### Determination of the biaxial strain in the (110) plane at which Ba2TiSnO6 (P4/mmm) attains a prescribed band gap

The aim is to find the biaxial strain in the (110) plane that brings the band gap of Ba2TiSnO6 (P4/mmm) to 1.31 eV, within 0.02 eV. This is done by a sequence of calculations with PBE in SIESTA 5.4.2. The settings open to calculation are restricted to -1, -0.5, 0, +0.5 and +1 %.

The starting point is 0 %, for which 1.48 eV is found.

The value obtained is too high. To establish which way to go, a further run is carried out at +1 %, which yields 1.31 eV. This value lies within the tolerance of the target, so the search is concluded after two runs.